The density of Pt (fcc) as a function of pressure

The aim is to find the pressure that brings the density of Pt (fcc) to 20.914 g/cm³, to within 0.020 g/cm³. Calculations use PBE in Quantum ESPRESSO 7.5. The available settings are 0, 1.5, 3 and 6 GPa, and runs are limited to these.

Starting at 3 GPa, the calculation yields 21.037 g/cm³.

The value so far is too high. Since pressure raises the density, the next run uses 1.5 GPa, which gives 20.918 g/cm³. This lies within the tolerance of the target, so the search ends after two runs.